The strain along [001] under uniaxial stress at which the c-axis product of resistivity and mean free path of In2Au (antifluorite) reaches 11.00 ×10⁻¹⁶ Ω m², within 0.01 ×10⁻¹⁶ Ω m², was sought by calculations at the PBEsol level with the unnamed plane-wave code. Calculations can be performed only at the following settings: -1, -0.5, +0.5 and +1 %.

The search was started at +1 %. The result was 10.94 ×10⁻¹⁶ Ω m². A value below the target was obtained in the first run, which used a setting at one end of the range. The search is therefore continued on the one remaining side, with +0.5 %. The result is 11.00 ×10⁻¹⁶ Ω m². The tolerance is met, and the search is concluded with two runs in total.